# Crystals of two elements screened for a given basal-plane lattice thermal conductivity at 300 K

Calculations with r2SCAN+rVV10 in the unnamed plane-wave code were made, one candidate at a time, to find which of 13 crystals of two elements had a basal-plane lattice thermal conductivity at 300 K of 203 W/(m K) within 10 W/(m K). The mean atomic mass of each candidate was already known and is listed below.

| candidate | structure | mean atomic mass (u) |
|---|---|---|
| MoS2 | P6_3/mmc | 53.36 |
| WS2 | R3m | 82.65 |
| MoSe2 | R3m | 84.63 |
| MoTe2 | R3m | 117.05 |
| BN | P6_3/mmc | 12.41 |
| MoSe2 | P6_3/mmc | 84.63 |
| WTe2 | R3m | 146.35 |
| WSe2 | R3m | 113.93 |
| BN | wurtzite | 12.41 |
| WSe2 | P6_3/mmc | 113.93 |
| MoTe2 | P6_3mc | 117.05 |
| WTe2 | P6_3/mmc | 146.35 |
| WS2 | P6_3/mmc | 82.65 |

Among crystals of two elements, earlier results had shown that the basal-plane lattice thermal conductivity at 300 K was mostly lower where the mean atomic mass was higher. The candidates were picked with this in mind.

For WTe2 (P6_3/mmc), the first candidate, the basal-plane lattice thermal conductivity at 300 K came out as 28 W/(m K). Since the value fell short of the target, WSe2 (R3m), with its lower mean atomic mass of 113.93 u, was taken next, giving 56 W/(m K). The value was below the target. A lower mean atomic mass was needed, and WS2 (R3m), at 82.65 u, gave 197 W/(m K). That result was within the tolerance, and the search among the crystals ended with this one.